We want the pressure that brings the lattice parameter a of GeSb2Se4 (I-4m2) to 5.52 Å, allowing 0.01 Å either way. Calculations with PBEsol in CP2K settle this. The workflow supports runs at 0, 2, 4, 6 and 8 GPa and at no other settings.

We start at 0 GPa, which gives 5.72 Å.

With the value too high at this point, the physics helps: pressure usually shortens the lattice parameters. Following that, the next setting is 2 GPa, which gave 5.66 Å.

A linear estimate based on the last two runs gives about 6.7 GPa. The closest available choice is 6 GPa, which yields 5.56 Å.

The linear estimate from the last two runs is about 7.6 GPa. The nearest setting we can use is 8 GPa, and it gives 5.52 Å.

That is within the tolerance, so the search stops here.